Which of 9 crystals of space group P2/m that contain bromine has a band gap of 1.374 eV, within 0.060 eV? We calculate the band gap with PBE+D3(BJ) in GPAW, one candidate at a time. First, the volume per atom of every candidate. Earlier calculations give these values:

| candidate | volume per atom (Å³) |
|---|---|
| MgZnBr4 | 25.717 |
| LiInI2Br2 | 30.776 |
| ZrHfAs2Br2 | 23.766 |
| ZrTiAs2Br2 | 22.705 |
| CuBiI2Br2 | 31.902 |
| InAgI2Br2 | 32.136 |
| NbInP2Br2 | 24.308 |
| ScAgBr4 | 28.194 |
| GaCuBr4 | 24.768 |

Earlier results for crystals of space group P2/m that contain bromine show that those with a larger volume per atom mostly have a larger band gap. We use this to guide the choice. First up is ZrHfAs2Br2, with a band gap of 0.000 eV. That is too low. So next we pick a crystal with a larger volume per atom: LiInI2Br2, at 30.776 Å³. It gives 1.462 eV. We are above the target. So we look for a smaller volume per atom. ScAgBr4, at 28.194 Å³, gives 1.336 eV. So the search ends here, after three runs. This is the crystal we wanted.